The mean nearest-neighbour distance of 11 crystals that contain silicon is calculated one by one with r2SCAN in the unnamed code until one comes to 1.639 Å within 0.040 Å. For every candidate the mean atomic mass is available beforehand:

```
candidate,structure,mean atomic mass (u)
SiGeO4,P6_3,27
WSi2,P6_422,80
ZnCu2SiSeS3,Cm,49
HfWSiGe,Pmmm,116
HfTiSi4,Amm2,56
ZrSi3Ge2O12,P1,28
Si6Ge2SnC3,Cm,39
ZrHfSi2O8,C2/m,38
Co2Si,P6_3/mmc,49
Nb2VSi6,C222,45
Ti4Ni5SiGe2,C2,55
```

Among crystals that contain silicon, a higher mean atomic mass has mostly gone with a larger mean nearest-neighbour distance in earlier results. The choice of the next candidate relies on this, within crystals that contain silicon only.

A first calculation for Nb2VSi6 yields 2.521 Å.

Too high: the search moves to a lower mean atomic mass, choosing SiGeO4 (27 u). The result is 1.630 Å.

The value lies within the tolerance, so this crystal is the answer to the search.